Crystals that contain lead: selection of a crystal with a given shear modulus

This search concerns 13 crystals that contain lead, of which one with a shear modulus within 2.0 GPa of 19.7 GPa is to be found. Each candidate is evaluated separately in SIESTA 5.4.2 with WC. Earlier calculations provide the volume per atom for every candidate, as shown below.

```
candidate,structure,volume per atom (Å³)
LaSn2Pb,P4/mmm,27.854
Sr2TiPbO6,Fm-3m,13.480
Pb2SeS,R-3m,27.550
GePb2C,R3m,25.587
Pb4SeS3,Pm-3m,26.967
LaSnPb2,P4/mmm,28.749
Pb3Te2S,P-3m1,31.130
Sr3PbO4,Pm-3m,17.039
Ti2CdPb,Pmmm,19.224
MgPbN2,R-3m,12.774
TiZn2PbO6,R3,11.274
CsPbBr2Cl,P4/mmm,39.309
BaCa2PbSe,P4/mmm,36.577
```

The choice of candidates is guided by earlier results for crystals that contain lead, in which a larger volume per atom mostly goes with a lower shear modulus.

A first calculation for MgPbN2 gave a shear modulus of 96.2 GPa.

Since the value was above the target, CsPbBr2Cl was tried next, with a larger volume per atom of 39.309 Å³. The result was 9.6 GPa.

A straight line through the last two results put the target at a volume per atom of about 36.214 Å³. Of the remaining candidates, BaCa2PbSe came nearest (36.577 Å³) and gave 18.4 GPa.

The result lies within the tolerance, and the crystal is taken as the one that was looked for.